### Finding the pressure that gives ZrTiN2 (R-3m) a chosen lattice parameter a

We seek the pressure at which ZrTiN2 (R-3m) has a lattice parameter a of 3.111 Å, within 0.004 Å. The calculations use PBE in Quantum ESPRESSO 7.5. Only the following settings can be computed: 0, 5, 10 and 20 GPa.

First run: at 0 GPa, the value is 3.139 Å. The value so far is too high. We know that pressure usually shortens the lattice parameters. The next setting is therefore 10 GPa. It gives 3.100 Å. A straight line through the last two runs reaches the target at about 7.2 GPa. The nearest available setting is 5 GPa. It gives 3.118 Å. No available setting meets the target of 3.111 Å. It falls between the results for 5 GPa and 10 GPa. These two settings are neighbours. Neither is close enough. The nearer one is 5 GPa at 3.118 Å. Linear interpolation puts the target near 6.9 GPa.